The task is to find the share of Ga replaced by In at which AlGa3SbP3 (Pmm2) has a band gap of 0.651 eV, to within 0.030 eV. The answer is sought through LDA calculations in GPAW with local orbitals. Structural relaxation had been carried out earlier with r2SCAN. Runs can be performed only at 0, 16.7, 83.3 and 100 %.

The search begins at 16.7 %, which gives 0.586 eV.

The result lies below the target. To learn which way to go, a second calculation is made at 0 %, giving 0.662 eV. The result meets the target within the tolerance, and the search stops here, after two runs.